### Target volume per atom of WSnO5 (Cm): determination of the biaxial strain in the (001) plane

Calculations with PBEsol in the unnamed plane-wave code determine the biaxial strain in the (001) plane at which the volume per atom of WSnO5 (Cm) comes to 12.811 Å³, within 0.020 Å³. Runs can be performed at -0.75, 0, +0.75 and +1.5 % and at no other setting.

The search begins at 0 %, giving 12.740 Å³.

With the value too low and given that stretching a crystal usually gives it more volume, the next run uses +0.75 %. It gives 12.850 Å³.

Between the neighbouring settings 0 % and +0.75 %, the results pass the target 12.811 Å³ without either coming within the tolerance. Setting +0.75 % comes closest, with 12.850 Å³. By linear interpolation the target would be reached at about +0.48 %.